The search for a given maximum zone-centre phonon frequency without LO shift among crystals of space group R3c

The aim is to identify which of 12 crystals of space group R3c has a maximum zone-centre phonon frequency without LO shift of 628.72 cm⁻¹, to within 10.00 cm⁻¹. The maximum zone-centre phonon frequency without LO shift is calculated with PET-OMat-S in UPET 0.3.1, one candidate at a time.

Values of the bulk modulus, obtained in earlier calculations, are available for all candidates and are given below.

\begin{tabular}{lr}
\hline
candidate & bulk modulus (GPa) \\
\hline
CrCoO3 & 194.3 \\
Zr3CN & 176.3 \\
TiInO3 & 117.7 \\
ScAlO3 & 178.2 \\
AlGaS3 & 89.3 \\
ZnSiO3 & 230.4 \\
Ag3BiS3 & 22.4 \\
MnPtO3 & 163.5 \\
RuBiO3 & 144.4 \\
MnGeO3 & 165.3 \\
TiAlO3 & 192.1 \\
AlInS3 & 79.6 \\
\hline
\end{tabular}

In selecting candidates, use is made of the observation, based on earlier results for crystals of space group R3c, that a higher bulk modulus is mostly associated with a higher maximum zone-centre phonon frequency without LO shift.

The calculation for MnPtO3, taken first, gives 551.80 cm⁻¹. This value is too low, so a crystal with a higher bulk modulus is considered next: CrCoO3, whose bulk modulus is 194.3 GPa. It gives 625.64 cm⁻¹. The result matches the target of 628.72 cm⁻¹ within the tolerance, so this crystal is identified as the one sought.